**Lattice parameter c of VMoSn2Se8 (P2/m) as a function of pressure**

At which pressure does the lattice parameter c of VMoSn2Se8 (P2/m) come to 10.99 Å, within 0.03 Å? Runs with rev-vdW-DF2 in VASP were made to find out. Runs were possible only at the following settings: 0, 2, 4 and 6 GPa.

The first run, at 0 GPa, gave 11.48 Å. The result up to this point was too high, and pressure usually shortens the lattice parameters. The search therefore went on with 2 GPa, which gave 11.17 Å. A linear estimate from the last two runs put the target at about 3.2 GPa. The run was made at 4 GPa, the nearest available, and gave 10.97 Å. With this the target was reached within the tolerance. The search took three runs in total.